Calculations with PBEsol in VASP 6.6.1 are used to find the biaxial strain in the (0001) plane at which the mean nearest-neighbour distance of InAlSb2 (P3m1) comes to 2.705 Å, within 0.001 Å. The choice is limited to -1, -0.5, 0, +0.5 and +1 %, since these are the only settings at which runs can be made.

The result of the first run, at 0 %, is 2.710 Å. Here the value is too high, and stretching a crystal usually moves its atoms apart. This points to −1 % as the next setting, which yields 2.701 Å. A straight line through the last two runs reaches the target at about −0.56 %. The nearest available setting is −0.5 %, which gives 2.706 Å. This meets the target of 2.705 Å within the tolerance, and no further runs are needed.